**Finding the pressure that gives ZrHfIn2Si2 (P-3m1) a chosen lattice parameter a**

Which pressure gives ZrHfIn2Si2 (P-3m1) a lattice parameter a of 4.747 Å, within 0.006 Å? We find out by calculation with PBE in VASP. Only the settings 0, 2, 4, 6 and 8 GPa are open to us.

The search starts at 0 GPa, which gives 4.817 Å.

At this point the value is too high. A known fact helps here: pressure usually shortens the lattice parameters. It points the search toward 4 GPa. The value for 4 GPa is 4.750 Å. The target is reached at 4 GPa, with 4.750 Å. This took two runs.